We look for the biaxial strain in the (001) plane that brings the mean nearest-neighbour distance of Ni2PdPtSi4 (Pm) to 2.3259 Å, within 0.0006 Å, using PET-MAD-S 1.6 calculations in UPET 0.3.1. We can compute the crystal only at -1.2, 0, +1.2 and +2.4 %.

The search opens at -1.2 % with a result of 2.3179 Å. The current value is too low. It is known that stretching a crystal usually moves its atoms apart, so the search shifts to +1.2 % and finds 2.3258 Å. That is within the tolerance, so the search stops here.